**Searching crystals of space group Amm2 that contain oxygen for a target volume per atom**

The task is to find, among 12 crystals of space group Amm2 that contain oxygen, the one with a volume per atom of 13.85 Å³ within 0.10 Å³. Calculations with PBEsol in Quantum ESPRESSO treat the candidates one by one. The table below gives the known mean atomic mass for all candidates.

| candidate | mean atomic mass (u) |
|---|---|
| RbNbO3 | 45 |
| CaTaNb2O6 | 50 |
| La4CrWO12 | 55 |
| VIn2PO8 | 37 |
| TaNbAg2O6 | 59 |
| ZrHf2Pb3O9 | 81 |
| MgZnCd2O4 | 47 |
| LiNbO3 | 30 |
| NaNbO3 | 33 |
| BaSrTa2O6 | 68 |
| SnPbO3 | 75 |
| KNbO3 | 36 |

Earlier results for crystals of space group Amm2 that contain oxygen show that those with a higher mean atomic mass mostly have a larger volume per atom. This guides the choice of candidates. The first candidate is BaSrTa2O6. Its volume per atom is 13.20 Å³. Too low. A candidate with a higher mean atomic mass follows, namely SnPbO3 at 75 u, and yields 13.84 Å³. SnPbO3 meets the target with 13.84 Å³, after two runs.